### Adjusting share of Ag replaced by Pt to reach a chosen density in Ag (fcc)

This search looks for the share of Ag replaced by Pt at which Ag (fcc) reaches a density of 16.2 g/cm³, within 0.6 g/cm³. I ran the calculations with revPBE in GPAW. Only the settings 0, 25, 50, 75 and 100 % are open to me for calculations.

The first run, at 75 %, gave 17.8 g/cm³.

The value is above the target. To find the direction, I tried 100 %, which gave 20.5 g/cm³.

The linear estimate from the two latest runs is 60 %. Taking the nearest setting, 50 %, I obtained 14.9 g/cm³.

I found no setting that gives 16.2 g/cm³ within the tolerance. The settings 50 % and 75 % are adjacent, and their results lie on either side of the target without reaching it. Of the two, 50 % comes closest with 14.9 g/cm³. Interpolating linearly, the target would be reached at about 61 %.